Out of 9 sheets that contain chlorine, the aim was to find one with an electron affinity of 2.9 eV, allowing 0.1 eV. Candidates were calculated one after another with LDA in GPAW. The calculations started from structures that had been relaxed with rev-vdW-DF2.

The band gap of each candidate was already known from earlier calculations and is listed below.

\begin{tabular}{lrr}
\hline
candidate & form & band gap (eV) \\
\hline
GeSnPCl & 2 layers & 1.01 \\
PbHClO & 2 layers & 2.72 \\
MnCl2 & single layer & 1.26 \\
NiCl2 & 4 layers & 0.61 \\
CoIrCl6 & single layer & 0.97 \\
MgCl2 & 3 layers & 5.38 \\
MnGeCl6 & single layer & 0.57 \\
Ag2ReCl6 & single layer & 0.38 \\
PbCl2 & parallel, Cl over Pb & 2.82 \\
\hline
\end{tabular}

For sheets that contain chlorine, earlier results indicated that a larger band gap mostly went with a smaller electron affinity. We used this to choose among the candidates. Starting with PbHClO, we found an electron affinity of 3.2 eV. The last value exceeded the target, so PbCl2, with its larger band gap of 2.82 eV, was calculated next, giving 4.4 eV. For PbCl2, the result went the wrong way despite the rule of thumb. Clearly band gap was not all that mattered, and the search continued. Being too high, the result led to the choice of MgCl2, a crystal with a larger band gap of 5.38 eV, which yielded 2.9 eV. With the value inside the tolerance around the target of 2.9 eV, this crystal was the answer, found after three runs.